Among 10 crystals that contain chromium, we look for an elastic constant C11 of 126.9 GPa within 10.0 GPa. Candidates are run one after another, with PET-OMat-S in UPET.

Here is the mean nearest-neighbour distance of each candidate, taken from earlier calculations.

```
candidate          mean nearest-neighbour distance (Å)
TaCr2CN2 (P3m1)                                   2.08
CrFe3Si4 (R3)                                     2.28
ZrTi6CrC4 (P-6m2)                                 2.24
CrCd2NiPt2 (R3m)                                  2.65
TaCrMo4N6 (P3m1)                                  2.15
HfCrWC3 (P3m1)                                    2.15
Ti4CrFe2Ni (R3m)                                  2.54
HfTiCrN3 (I4mm)                                   2.06
Cr3Fe3Pb2 (P-6m2)                                 2.47
ZnCr2Te4 (spinel)                                 2.70
```

For crystals that contain chromium, those with a larger mean nearest-neighbour distance mostly have a lower elastic constant C11. We use this to choose the next candidate.

The search begins with CrFe3Si4. The result is 373.3 GPa. Above target. CrCd2NiPt2 has a larger mean nearest-neighbour distance, 2.65 Å, and gives 125.9 GPa. That is the crystal we were after. The search ends.